**Screening elemental crystals for a target elastic constant C11**

Which of 12 elemental crystals has an elastic constant C11 of 102.73 GPa, within 20.00 GPa? The elastic constant C11 is calculated with PBE in GPAW, one candidate at a time. We begin from earlier calculations, which give the following mean nearest-neighbour distance for the candidates.

| candidate | structure | mean nearest-neighbour distance (Å) |
|---|---|---|
| W | bcc | 2.76 |
| In | I4/mmm | 3.34 |
| Ba | bcc | 4.35 |
| Te | Pm-3m | 3.19 |
| Hf | fcc | 3.17 |
| Sc | bcc | 3.18 |
| Na | I4/mmm | 3.64 |
| Rh | fcc | 2.72 |
| Zr | hcp | 3.18 |
| Pb | fcc | 3.56 |
| Ru | fcc | 2.69 |
| Tl | hcp | 3.45 |

For elemental crystals, earlier results show that mean nearest-neighbour distance and elastic constant C11 mostly move in opposite directions: a larger mean nearest-neighbour distance usually means a lower elastic constant C11. The choice follows from this. For the first candidate, Zr, the calculation gives 144.15 GPa. The value exceeds the target, which points to a crystal with a larger mean nearest-neighbour distance. Te has 3.19 Å, and its calculation gives 93.91 GPa. The search is therefore complete after two runs, and this crystal is the answer.